# Target density of Cu (fcc): determination of the pressure

At which pressure does the density of Cu (fcc) reach 9.714 g/cm³, within 0.020 g/cm³? Calculations with LDA in CP2K answer this. Runs can be performed at 0, 2.5, 5, 7.5 and 10 GPa and at no other setting.

A first run at 7.5 GPa yields 9.874 g/cm³. With the value too high and given that pressure raises the density, the next run uses 5 GPa. It gives 9.757 g/cm³. The last step went the right way but not far enough, so the next run is at 2.5 GPa, further on. It gives 9.635 g/cm³. No setting meets the tolerance. The target 9.714 g/cm³ lies between the results for 2.5 GPa and 5 GPa, but neither is close enough. The nearest is 5 GPa, with 9.757 g/cm³. Linear interpolation reaches the target at about 4.1 GPa.